Searching crystals of space group Cm for a chosen formation energy

The task is to find which of 14 crystals of space group Cm has a formation energy of -0.443 eV/atom, to within 0.030 eV/atom. Calculations with PBE+D3(BJ) in CP2K 2026.2 give the formation energy of one candidate at a time. Previous calculations fix the mean nearest-neighbour distance of every candidate. The table below gathers these results.

```
candidate	mean nearest-neighbour distance (Å)
AlInTlAs3	2.533
InB4P5	2.018
ZnSiO3	1.746
AlGa3In2Sb2As4	2.532
Ga4As3P	2.411
In4As3P	2.606
Cd6Te3Se2S	2.670
Al3In2SbAs4	2.517
AlGa2In9As12	2.577
Li3PSeS3	2.201
Li2In3Ag3	2.838
Ga5SbAs3P	2.448
AlAuBr2Cl2	2.368
Al4As3P	2.408
```

Earlier results for crystals of space group Cm show that those with a larger mean nearest-neighbour distance mostly have a higher formation energy, and this guides the choice of the next candidate.

A calculation for AlGa3In2Sb2As4, the first candidate, yields -0.180 eV/atom.

To bring the result down, the next candidate is AlAuBr2Cl2, whose mean nearest-neighbour distance of 2.368 Å is smaller. It gives -0.925 eV/atom.

From the last two results, a linear estimate places the target at a mean nearest-neighbour distance of about 2.474 Å. We choose Ga5SbAs3P, whose mean nearest-neighbour distance of 2.448 Å is nearest, and obtain -0.280 eV/atom.

A linear estimate calls for a mean nearest-neighbour distance of about 2.428 Å. The nearest candidate still untried is Ga4As3P, at 2.411 Å, and its result is -0.318 eV/atom.

The value lies above the target, and Al4As3P, with a smaller mean nearest-neighbour distance of 2.408 Å, comes next. The calculation yields -0.449 eV/atom.

This crystal is the one the search looks for, so the search ends.